The question was at which biaxial strain in the (11-20) plane the mean nearest-neighbour distance of Y2ZnO4 (R3m) reaches 2.0912 Å, to within 0.0020 Å. I've tried to answer it with PBE calculations in Quantum ESPRESSO. The calculations can only be run at -4.5, -3, -1.5 and 0 %.

I started at 0 %, which gave 2.1186 Å. Because stretching a crystal usually moves its atoms apart, a value that is too high tells you which side of the range to search. I therefore went to −1.5 % and got 2.1050 Å. Going by a straight line through the two most recent runs, the target should lie near −3.0 %. I used the nearest available setting, −3 %, which gave 2.0946 Å. The last step helped but fell short, so the next run went further, to −4.5 %. The result was 2.0867 Å. None of the available settings gets within the tolerance. The target of 2.0912 Å sits between the results for −4.5 % and −3 %, adjacent settings, and the better of them is −3 % with 2.0946 Å. A linear interpolation suggests the target would be reached at about −3.6 %.